Using Quantum ESPRESSO with PBEsol, we calculate the density of 9 crystals of space group P6_3/mmc one by one until one comes to 9.7 g/cm³, within 0.2 g/cm³.

We start from the mean atomic mass of each candidate, already available and shown below.

\begin{tabular}{lr}
\hline
candidate & mean atomic mass (u) \\
\hline
Zn2Al2O5 & 29 \\
NaBeSb & 51 \\
ScTe & 86 \\
GaHgO2 & 76 \\
Mg4Ga2O7 & 27 \\
MnIr3 & 158 \\
K2InAs & 67 \\
Cr2GaC & 46 \\
AlN & 20 \\
\hline
\end{tabular}

Candidates are chosen using a trend seen in earlier results for crystals of space group P6_3/mmc. Those with a higher mean atomic mass mostly show a higher density.

First, Mg4Ga2O7: the result is 4.0 g/cm³.

This is too low, so the next candidate has a higher mean atomic mass: GaHgO2, with 76 u. It gives 9.6 g/cm³.

That meets the target of 9.7 g/cm³ within the tolerance. The search ends here, after two runs.